At which biaxial strain in the (010) plane does the volume per atom of VO2 (Pnma) reach 10.23 Å³, within 0.02 Å³? We answer this with r2SCAN calculations in the unnamed code. Our choice is restricted to -2.4, -1.6, -0.8 and 0 %, because these are the only settings at which a run can be done.

The starting run at 0 % comes out at 10.55 Å³. The current value is too high, and since stretching a crystal usually gives it more volume, we choose -1.6 % for the next run. It yields 10.24 Å³. Since this lies within the tolerance, we stop here.